Task: find the biaxial strain in the (110) plane at which the band gap of MgO (rock salt) reaches 4.3 eV, within 0.1 eV. We answer this with PBEsol calculations in GPAW 26.7.0. You can run the calculation at -0.8, 0, +0.8 and +1.6 %, but at no other setting.

Run 1 is at +0.8 %. We get 4.5 eV.

Too high. With only one run, the direction is unknown. So we try -0.8 % next and get 4.7 eV.

The last step went the wrong way. So we try +1.6 %, on the other side. This gives 4.3 eV.

This lies within the tolerance. The search took three runs.